We look for the biaxial strain in the (0001) plane at which LaGaO3 (R-3c) has a band gap of 4.512 eV, within 0.050 eV, using HSE06@PBE in GPAW. The crystal structures were relaxed beforehand with PBE. The set of possible settings is limited to -1.2, 0, +1.2 and +2.4 %.

Our first run is at 0 %. It yields 4.900 eV.

The result lies too high. A single run shows no direction, so we add one at -1.2 %, giving 5.119 eV.

A linear estimate from the last two runs puts the target near +2.1 %. We run at +2.4 %, the closest setting available, and get 4.399 eV.

With the target between the results at 0 % and +2.4 %, we choose +1.2 % next and obtain 4.653 eV.

The target of 4.512 eV lies between the results for +1.2 % and +2.4 %, which are neighbours among the available settings. Neither is within the tolerance, so the search ends without a match. +2.4 % comes closest, at 4.399 eV, and linear interpolation puts the target near +1.9 %.